# Dependence of the change in volume per atom of Ta2W2MoN5 (C2) on pressure

This section determines, by PET-OMat-S calculations in UPET, the pressure that brings the change in volume per atom of Ta2W2MoN5 (C2) to -2.217 % within 0.080 %. Calculations are available only at the following settings: 2, 4, 6 and 8 GPa.

The search begins at 2 GPa, where the value obtained is -0.567 %.
An extreme setting was used first and gave a value above the target. The search is thus confined to the settings on the opposite side, of which 6 GPa is taken next. It yields -1.652 %.
A straight line through the last two runs reaches the target at about 8.1 GPa. The nearest available setting is 8 GPa, which gives -2.174 %.
The result lies within the tolerance, so the search ends here.

The following table lists each run described above, in the order performed.

\begin{tabular}{lr}
\hline
pressure (GPa) & change in volume (\%) \\
\hline
2 & -0.567 \\
6 & -1.652 \\
8 & -2.174 \\
\hline
\end{tabular}